Adjusting pressure to reach a target mean nearest-neighbour distance in MgSe (rock salt)

For MgSe (rock salt), the pressure is varied until the mean nearest-neighbour distance comes to 2.6717 Å within 0.0040 Å, with each run calculated by PBEsol in ABINIT. The available settings are 0, 1.5, 3, 4.5 and 6 GPa, and runs at settings in between are not possible.

A first run at 1.5 GPa comes out at 2.7055 Å. The value so far is too high. Because pressure usually brings the atoms closer together, the next run uses 4.5 GPa, which gives 2.6704 Å. After two runs, 4.5 GPa gives 2.6704 Å, which is close enough to 2.6717 Å.